Target: a Sommerfeld coefficient of 3.04 mJ/(K²·mol of atoms), tolerance 0.10 mJ/(K²·mol of atoms), among 11 crystals that contain molybdenum. The calculations use PBEsol+DMFT in w2dynamics and treat one candidate at a time. These calculations use structures relaxed earlier with PBEsol. DMFT describes the paramagnet at 600 K. Earlier calculations supply the maximum instantaneous d-shell moments listed here for all candidates.

```
candidate         structure  max. instantaneous moment of a d shell (μB)
ZrCrMoN3               Imm2                                        2.006
MoC               NiAs type                                        1.721
WMoSi2C4               P3m1                                        1.724
WMoN2                  P3m1                                        1.750
Ni3Ag4Mo                R3m                                        1.808
MoP               NiAs type                                        1.719
Ga12Mo                 Im-3                                        1.748
HfMoSi2C4              P3m1                                        1.734
CoPtMo2              I4/mmm                                        1.756
MoPbO3     cubic perovskite                                        1.773
Mo3Ge                 Pm-3n                                        1.743
```

In crystals that contain molybdenum, a larger maximum instantaneous d-shell moment usually comes with a larger Sommerfeld coefficient, according to earlier results. The search relies on this.

1. We start with HfMoSi2C4. Its Sommerfeld coefficient comes out as 0.58 mJ/(K²·mol of atoms).
2. That is too low, so the next candidate has a larger maximum instantaneous d-shell moment: Ni3Ag4Mo, at 1.808 μB. It gives 5.14 mJ/(K²·mol of atoms).
3. The last two results, joined by a straight line, call for a maximum instantaneous d-shell moment near 1.774 μB. Among the candidates left, MoPbO3 at 1.773 μB comes nearest and gives 1.63 mJ/(K²·mol of atoms).

The search ends without a match. The results so far and the search rule place the wanted crystal at a maximum instantaneous d-shell moment between 1.773 μB and 1.808 μB, but no untried candidate falls in that range. The closest result is that of MoPbO3, at 1.63 mJ/(K²·mol of atoms).